## Screening crystals of space group P3m1 that contain gold for a chosen maximum zone-centre phonon frequency without LO shift

Which of these 13 crystals of space group P3m1 that contain gold has a maximum zone-centre phonon frequency without LO shift of 257.0 cm⁻¹, within 4.0 cm⁻¹? We calculate the maximum zone-centre phonon frequency without LO shift one candidate at a time with PET-OMat-S in UPET. Earlier calculations give the bulk modulus of each candidate. The table below lists them.

```
candidate   bulk modulus (GPa)
Co5Ag6Au                 117.9
CuAuI2                    35.3
In2AuPd2                  93.1
InAu2SnSb                 59.0
InAgAuPd                  87.8
NiAuSnSb                  91.4
NiAuSn2                   89.2
NiAgAu4Sn6                70.0
InAuSb2                   43.0
LaZnAuSb2                 50.1
LaZnAuBi2                 41.1
InAuTe2                   34.2
CuAuBiSb                  74.0
```

Among crystals of space group P3m1 that contain gold, a higher bulk modulus has mostly gone with a higher maximum zone-centre phonon frequency without LO shift in earlier results. That guides which candidate we try. Starting with InAuTe2, we get 159.0 cm⁻¹. Too low. We move to a higher bulk modulus and take In2AuPd2, with 93.1 GPa, which gives 189.2 cm⁻¹. Below the target, so a higher bulk modulus is next: Co5Ag6Au with 117.9 GPa. Result: 257.2 cm⁻¹. This is the crystal we were after, found after three runs.